The task is to find, among 12 crystals of space group I4/mmm, one with a density of 19.38 g/cm³ ± 0.50 g/cm³. Candidates are calculated one by one with HSE06 in the unnamed code.

The candidates and their known mean atomic mass are as follows:

| candidate | mean atomic mass (u) |
|---|---|
| Cd2SiO4 | 45.3 |
| LiPt8 | 174.2 |
| W2Mo3 | 131.1 |
| Ag3Pd | 107.5 |
| TaPt2 | 190.4 |
| AgPt3 | 173.3 |
| InTe | 121.2 |
| InAu3 | 176.4 |
| Ti4CN2 | 33.1 |
| Ni4CuSn2Sb | 82.2 |
| LaO2 | 57.0 |
| Nb2Ru | 95.6 |

For crystals of space group I4/mmm, earlier results link mean atomic mass and density. A higher mean atomic mass usually comes with a higher density. The next candidate is chosen on this basis.

First comes LaO2, with a density of 7.01 g/cm³. The result lies below the target. Next is LiPt8, with a higher mean atomic mass of 174.2 u. It gives 19.72 g/cm³. This is the crystal sought. The search took two runs.